**Finding the pressure that gives GaIn3Se2S2 (P3m1) a chosen band gap**

We want to find the pressure at which the band gap of GaIn3Se2S2 (P3m1) comes to 1.6 eV, to within 0.1 eV, and use HSE06@PBE calculations in GPAW 26.7.0 for this purpose. The geometries entering these calculations come from an earlier relaxation with PBE+D3(BJ). It is worth keeping in mind that the runs are limited to a fixed set of settings, namely 0, 1.5, 3 and 6 GPa.

Our first run is at 0 GPa. It gives 1.2 eV. Since the first run, made at the end of the range, gave a value that was too low, every setting that could raise it lies on the same side. We take 3 GPa next and find 1.4 eV.

From a straight line through the two latest points, the target should lie near 6.0 GPa. The closest setting available, 6 GPa, yields 1.6 eV. This agrees with the target within the tolerance, which concludes the search.